# Picking from crystals of space group P3m1 that contain antimony by density

Among 13 crystals of space group P3m1 that contain antimony I want to find one with a density of 5.234 g/cm³, within 0.200 g/cm³. The density is computed with PET-OMat-S in UPET 0.3.1 for one candidate after another. The following table gives the mean atomic mass of the candidates, which is known beforehand.

| candidate | mean atomic mass (u) |
|---|---|
| NiCuSbAs | 79.73 |
| ZrPbSbN | 108.55 |
| Al3BSbP3 | 38.30 |
| Ga5SbAs6 | 76.66 |
| SrMgCdBiSb | 111.02 |
| In3SbPN | 85.20 |
| AlGaBiSb | 106.86 |
| B3SbP2 | 36.02 |
| GaIn2SbAs2 | 95.16 |
| AlIn5Sb6 | 110.97 |
| HfPbSbN | 130.36 |
| Cs3BiSbCl9 | 74.89 |
| Al4In4Sb5As3 | 87.55 |

Earlier results tell me that, for crystals of space group P3m1 that contain antimony, the density mostly follows the mean atomic mass. This guides which candidate I try next. The first candidate is Cs3BiSbCl9. It gives 3.389 g/cm³. That is too low, so I turn to a crystal with a higher mean atomic mass: AlGaBiSb, at 106.86 u. It gives 5.564 g/cm³. Too high, then. I move to GaIn2SbAs2, whose mean atomic mass is lower at 95.16 u, and get 5.265 g/cm³. This is near enough to 5.234 g/cm³, and I take this crystal as the one sought.